## Finding a crystal with a given effective hole mass among crystals that contain oxygen

The task is to find which of 9 crystals that contain oxygen has an effective hole mass of 1.759 mₑ, give or take 0.040 mₑ. Each candidate is calculated in turn with PBE+U, using Quantum ESPRESSO. Previous calculations have established the minimum direct gap of every candidate. These values are collected in the following table.

| candidate | minimum direct gap (eV) |
|---|---|
| HfTiPb2O6 (R3m) | 2.902 |
| LaCuSO (P4/nmm) | 2.177 |
| BaCaTiO4 (I4mm) | 2.542 |
| HfGeO4 (Cmmm) | 1.537 |
| MgTi2PbO6 (I4mm) | 3.110 |
| HfTiPb2O6 (P4mm) | 2.873 |
| CaTi2PbO6 (I4mm) | 2.703 |
| ZrGeO4 (Cmmm) | 1.334 |
| BaTiPbO4 (I4mm) | 2.625 |

For crystals that contain oxygen, earlier results suggest a useful rule: where the minimum direct gap is larger, the effective hole mass is mostly smaller. This helps decide which candidate to try.

1. First in line is HfTiPb2O6 (R3m), with a result of 0.680 mₑ.
2. This is too low, so the next candidate should have a smaller minimum direct gap: HfGeO4, with 1.537 eV. It gives 1.733 mₑ.

That result lies within the tolerance, which makes this crystal the one being sought. The search ends after two runs.